Question: at which strain along [11-20] under uniaxial stress does the minimum direct gap of WMoSe3S (P3m1) reach 1.77 eV, within 0.01 eV? We answer it with calculations using B3LYP in PySCF 2.15.1. All structures were first relaxed with PBE+D3(BJ). The calculations here then started from them. The available settings are -1, 0, +1 and +2 %. There are no runs at any other setting.

The first calculation, at +1 %, yields 1.83 eV. That is too high, and one run does not tell us which way to go. So a second run at 0 %: it gives 1.88 eV. A straight line through the last two runs reaches the target at about +2.2 %. The nearest available setting is +2 %, which gives 1.77 eV. This lies within the tolerance of the target, and the search is done.